**Finding a crystal with a target electron affinity among films with (11-20) faces**

We have 13 films with (11-20) faces and want one with an electron affinity of 3.842 eV, give or take 0.050 eV. Each candidate gets its own HSE06 calculation in VASP 6.6.1. We take the structures as relaxed with PBEsol and do not relax them again.

The following table collects the band gap of each candidate, as known from earlier calculations.

```
candidate          crystal structure    film  band gap (eV)
MgZn3CdSe5(11-20)                R3m   8.2 Å            3.0
Zn3Cd2SeS4(11-20)                R3m   7.9 Å            3.0
Ga4InP5(11-20)                   R3m   7.8 Å            1.9
In3SbP2(11-20)                  P3m1   8.6 Å            1.7
MgZn3O4(11-20)                  P3m1   8.1 Å            3.3
HgTe(11-20)                 wurtzite   9.2 Å            1.5
NaBiS2(11-20)                   R-3m   8.1 Å            2.5
Ga2InSb2As(11-20)               P3m1   8.6 Å            1.4
Sc2O3(11-20)                     R3m  10.2 Å            4.9
Ge2SnS3(11-20)                  P3m1   5.8 Å            0.8
Mg3Te2S(11-20)                 P-3m1   6.0 Å            0.7
Sn2TeS(11-20)                   R-3m   8.5 Å            1.1
GaIn2As2P(11-20)                P3m1   4.2 Å            2.3
```

For films with (11-20) faces, earlier results link the two properties in opposite directions: where the band gap is larger, the electron affinity is mostly smaller. That pattern steers the search. For Sn2TeS(11-20), the first candidate, the calculation returns 3.662 eV. Too low. We turn to Ge2SnS3(11-20), whose band gap is smaller at 0.8 eV, and obtain 3.811 eV. The result meets the target of 3.842 eV, so this crystal is the answer.